# Finding the shear strain between [010] and [001] that gives Ge3TeSeS (Cm) a chosen band gap

For Ge3TeSeS (Cm), we want the shear strain between [010] and [001] that gives a band gap of 0.172 eV within 0.020 eV. Calculations with revPBE in GPAW 26.7.0 settle this. The structures used here come from an earlier relaxation with PBE. Keep in mind that runs can be done only at 0, +2.25, +4.5 and +6.75 %.

We start at +2.25 % and obtain 0.500 eV.
The result lies too high. A single run shows no direction, so we add one at +4.5 %, giving 0.381 eV.
A straight line through the last two runs reaches the target at about +8.5 %. The nearest available setting is +6.75 %, which gives 0.177 eV.
This is within the tolerance, so the search ends here.